Our question concerns SiGe (wurtzite): for which share of Si replaced by Sn is its bulk modulus equal to 57.5 GPa, within a tolerance of 1.0 GPa? We answer it by calculation, using the unnamed plane-wave code with r2SCAN. In the present case, a calculation can be run at 0, 33.3, 50, 83.3 and 100 % only.

To begin with, we try 33.3 %, and the result is 73.5 GPa. We are above the target, and from one result we cannot yet tell the direction. We therefore calculate at 0 % as well, with the result 84.4 GPa. A linear estimate from the last two runs places the target near 82 %. The closest setting we can use is 83.3 %, and there the result is 58.0 GPa. The value agrees with the target of 57.5 GPa within the tolerance, which concludes the search after three runs.